**Which pressure gives MgZnPI (P3m1) the wanted mean nearest-neighbour distance**

Question: for which pressure is the mean nearest-neighbour distance of MgZnPI (P3m1) equal to 2.401 Å, within 0.003 Å? I settle it with calculations at the PBE+D3 level in SIESTA. I can only carry out calculations at 0, 2, 4 and 8 GPa and at no other setting.

Starting at 4 GPa, I get 2.423 Å. 8 GPa is the next setting I try, because the value is too high and pressure usually brings the atoms closer together. It yields 2.402 Å. The result lies within the tolerance, and I end the search.